The question addressed here is at which strain along [100] under uniaxial stress the mean nearest-neighbour distance of ZrTe (Pnma) reaches 2.8951 Å, within 0.0005 Å, and calculations with CP2K 2026.2 at the PBE level are used to answer it. In practice this question can only be addressed at -0.5, 0, +0.5 and +1 %, since these are the only settings at which runs are possible.

A calculation at +1 % provides the starting value of 2.9051 Å.

The result so far was too high, and since stretching a crystal usually moves its atoms apart, the next run used +0.5 %, which gave 2.9017 Å.

A straight line through the last two runs reaches the target at about −0.47 %, and the nearest available setting, −0.5 %, gives 2.8950 Å.

This value is within the tolerance of the target, so no further runs were needed, and the search was complete after three runs.